Finding a crystal with a required density of states near the Fermi level among crystals of space group F-43m that contain antimony

The task is to find, among 8 crystals of space group F-43m that contain antimony, a crystal whose density of states near the Fermi level is 0.701 states/eV per atom, allowing a deviation of 0.010 states/eV per atom. We calculate the candidates one after another with r2SCAN in VASP.

For every candidate the mean atomic mass is already known, as listed in the following table.

| candidate | mean atomic mass (u) |
|---|---|
| Li2PtSb | 83 |
| CuAgPdSb | 100 |
| InAuPdSb | 135 |
| Cu2AuSb | 111 |
| KSrNbSbO6 | 44 |
| Li2AuSb | 83 |
| Cu2AgSb | 89 |
| Li2PdSb | 61 |

Among crystals of space group F-43m that contain antimony, a higher mean atomic mass has mostly gone together with a higher density of states near the Fermi level in earlier results. This helps us decide which candidate to try next.

For the first run we choose Li2PdSb, and obtain 0.307 states/eV per atom. Because this is too low, the next run is for Cu2AuSb, a crystal with a higher mean atomic mass (111 u). It yields 0.407 states/eV per atom. The result falls short of the target. Following the rule of thumb, we move to a higher mean atomic mass and calculate InAuPdSb, whose mean atomic mass is 135 u. The result is 0.704 states/eV per atom. Its value matches the target of 0.701 states/eV per atom within the tolerance, so this crystal is the one we sought.